Among 11 crystals with the rock-salt structure, which has a Debye temperature of 593.42 K, within 20.00 K? We calculate the Debye temperature for one candidate after another with SevenNet-l3i5 in SevenNet. Values of mean nearest-neighbour distance for the candidates, known from earlier calculations, are given in the table.

```
candidate  mean nearest-neighbour distance (Å)
GdP                                     2.8638
TiC                                     2.1676
GaN                                     2.1373
ZrC                                     2.3619
GdAs                                    2.9462
PbSe                                    3.1101
PbS                                     3.0045
YN                                      2.4605
ErS                                     2.7330
HfC                                     2.3253
PtS                                     2.5495
```

In earlier results for crystals with the rock-salt structure, crystals with a larger mean nearest-neighbour distance mostly have a lower Debye temperature. This rule, which applies to crystals with the rock-salt structure, directs the search.

A first calculation, for PbS, yields a Debye temperature of 204.37 K. The result is below target, so a smaller mean nearest-neighbour distance is called for. YN has 2.4605 Å and comes out at 575.46 K. This is the required crystal. The search took two runs.